Which of 14 crystals of three elements has a maximum zone-centre phonon frequency without LO shift of 190 cm⁻¹, within 20 cm⁻¹? The maximum zone-centre phonon frequency without LO shift is calculated with MACE-MPA-0 in MACE 0.3.16, one candidate at a time.

As a guide, the following table gives the mean atomic mass of each crystal, already known.

\begin{tabular}{lr}
\hline
candidate & mean atomic mass (u) \\
\hline
Rb5ICl4 (P4/mmm) & 69.60 \\
MgZn4O5 (I-4) & 36.58 \\
CoIrRu (Imm2) & 117.41 \\
Cu2AgSn (F-43m) & 88.42 \\
Mg3SnO4 (Cmmm) & 31.95 \\
Sc5Al3N8 (P-6m2) & 26.11 \\
CaCuSe2 (P4/mmm) & 65.39 \\
MgAs2O5 (Cmcm) & 31.77 \\
MgRuO3 (Pnma) & 34.67 \\
Ta2MnFe (P4/mmm) & 118.17 \\
NbVC (P3m1) & 51.95 \\
Mg3Zr2O7 (Cmc2\_1) & 30.61 \\
Cs2PdCl4 (P4/mmm) & 73.43 \\
FeNi2Pt (Cmmm) & 92.08 \\
\hline
\end{tabular}

For crystals of three elements, earlier work suggests a general tendency: where the mean atomic mass is higher, the maximum zone-centre phonon frequency without LO shift is mostly lower. The search makes use of this. The search starts with NbVC, which gives 516 cm⁻¹. The last result lies above the target, which points to a crystal with a higher mean atomic mass. FeNi2Pt, at 92.08 u, produces 259 cm⁻¹. Since the value is too high, the next candidate should have a higher mean atomic mass. CoIrRu, with 117.41 u, gives 186 cm⁻¹. That matches the target of 190 cm⁻¹, so this crystal is the one being looked for.